### Exercise: screening crystals of space group Cmmm for a chosen formation energy

In this exercise I search 13 crystals of space group Cmmm for a formation energy of −2.59 eV/atom, within 0.10 eV/atom, calculating one candidate at a time with LDA in Quantum ESPRESSO 7.5.

Here is the volume per atom of each candidate, as known from previous calculations.

| candidate | volume per atom (Å³) |
|---|---|
| TaMo | 15.98 |
| Sr2CaPb3O9 | 14.58 |
| NbMo5 | 15.35 |
| VSi | 12.30 |
| Al3Pt5 | 14.10 |
| ScHfNi4Si4 | 13.03 |
| SrLaCu4Si4 | 16.23 |
| TaRe | 15.60 |
| ZrSi | 17.13 |
| NbMo | 15.95 |
| NbAlO4 | 10.01 |
| BaZr2PbO6 | 14.00 |
| Al3Ni5 | 10.96 |

In earlier results for crystals of space group Cmmm, the volume per atom and the formation energy mostly rise together: a larger volume per atom usually means a higher formation energy. I let this guide the search.

The first candidate is TaRe, and its formation energy comes out as −0.19 eV/atom. This is too high, so I take a crystal with a smaller volume per atom next: Al3Ni5, whose volume per atom is 10.96 Å³. It gives −0.59 eV/atom. The result is above the target. I therefore choose NbAlO4, with a smaller volume per atom of 10.01 Å³, and get −3.16 eV/atom. At this point I have to report that the search found nothing. From the rule I followed and the results collected, the volume per atom of the wanted crystal should lie between 10.01 Å³ and 10.96 Å³. No candidate still on my list has a volume per atom in that range. For comparison, the closest result was NbAlO4's, −3.16 eV/atom.